# Searching films with (11-20) faces for a wanted value of electron affinity

The target was an electron affinity of 1.77 eV, with a tolerance of 0.10 eV, and the candidates were 11 films with (11-20) faces. Each run used PBE in CP2K and covered a single candidate.

Earlier calculations had given the band gap for every candidate. These values are collected in the following table.

| candidate | crystal structure | film | band gap (eV) |
|---|---|---|---|
| CdSnTe3(11-20) | R3m | 8.9 Å | 0.730 |
| LaYO3(11-20) | P3m1 | 7.6 Å | 2.868 |
| InN(11-20) | wurtzite | 7.2 Å | 0.553 |
| ScAlO3(11-20) | R-3 | 10.2 Å | 3.472 |
| ZnHgSe2(11-20) | R3m | 6.3 Å | 1.155 |
| Al4GaAs4P(11-20) | R3m | 8.0 Å | 1.200 |
| GaAlAs2(11-20) | R3m | 6.1 Å | 0.352 |
| Al3Ga2Sb5(11-20) | R3m | 4.4 Å | 1.283 |
| BaCO3(11-20) | R3m | 5.4 Å | 3.992 |
| LaTiTaO6(11-20) | P312 | 10.5 Å | 2.852 |
| ScAlN2(11-20) | P3m1 | 5.0 Å | 1.718 |

The choice was guided by earlier results for films with (11-20) faces: among them, a larger band gap mostly came with a smaller electron affinity.

1. For the first candidate, ZnHgSe2(11-20), the calculation gave 4.45 eV.
2. Being too high, the result led to the choice of ScAlO3(11-20), a crystal with a larger band gap of 3.472 eV, which yielded 2.97 eV.
3. Since the last result was too high, a candidate with a larger band gap was taken. For BaCO3(11-20) (3.992 eV), 1.27 eV was obtained.

After three runs, the search was stopped. The results gathered and the guiding rule placed the band gap of the wanted crystal between 3.472 eV and 3.992 eV, but no remaining candidate had a value there. Of the crystals computed, BaCO3(11-20) came closest, with 1.27 eV.